This entry follows a search through 11 crystals that contain barium for a volume per atom of 14.45 Å³, within 0.30 Å³. Each candidate is calculated in turn with WC, using ABINIT 10.8.3.

The mean atomic mass is already known for every candidate and is listed below.

\begin{tabular}{lr}
\hline
candidate & mean atomic mass (u) \\
\hline
BaTiO3 (cubic perovskite) & 46.64 \\
BaAl2 (cubic Laves) & 63.76 \\
BaSrZr2O6 (P4/mmm) & 50.34 \\
BaHgF4 (R-3m) & 68.99 \\
BaF2 (fluorite) & 58.44 \\
BaCdF4 (R-3m) & 54.29 \\
BaSrHf2O6 (P4/mmm) & 67.79 \\
BaTiO3 (Amm2) & 46.64 \\
BaSrZrTiO6 (F-43m) & 46.00 \\
Ba2MgO3 (P-3m1) & 57.83 \\
Ba2ZrTiO6 (Fm-3m) & 50.97 \\
\hline
\end{tabular}

The choice is guided by earlier results for crystals that contain barium, where the volume per atom is mostly larger when the mean atomic mass is higher.

The first candidate is BaAl2, with a volume per atom of 24.90 Å³. The result is above the target, so the next candidate should have a lower mean atomic mass. BaSrZrTiO6, with 46.00 u, comes out at 13.22 Å³. Since that is too low, we pick BaSrZr2O6, whose mean atomic mass is higher at 50.34 u. Its result is 14.37 Å³. BaSrZr2O6 comes out at 14.37 Å³, close enough to 14.45 Å³. In all, the search needed three runs.